The target is an in-plane stress of −2.31 GPa for In2AsP (R3m), with a tolerance of 0.20 GPa. The setting varied is the biaxial strain in the (0001) plane. Each run uses PBE in CP2K. Runs were possible only at the settings -2, -1, +1 and +2 %.

A first calculation at +2 % returns 2.12 GPa. The result so far is too high. It is known that more stretching needs more tensile stress. The next run therefore uses +1 %. It gives 1.11 GPa.

By a linear estimate, the target lies at roughly −2.4 %. The run is made at −2 %, the nearest available setting. It returns −2.45 GPa. This is close enough to the target value of −2.31 GPa. The search therefore ends.